# How the band gap of MgZnO2 (R-3m) depends on biaxial strain in the (0001) plane

For MgZnO2 (R-3m), I searched for the biaxial strain in the (0001) plane that gives a band gap of 2.047 eV, within 0.009 eV. The runs used PBE in FLEUR MaX-R8.1. I can only run it at -2, -1, 0, +1 and +2 %.

At -1 %, the first result is 2.142 eV. The value is above the target. With a single run the direction is unclear, so I tried +1 %. That gives 2.049 eV. So the answer is +1 %, where the result is 2.049 eV. The search took two runs.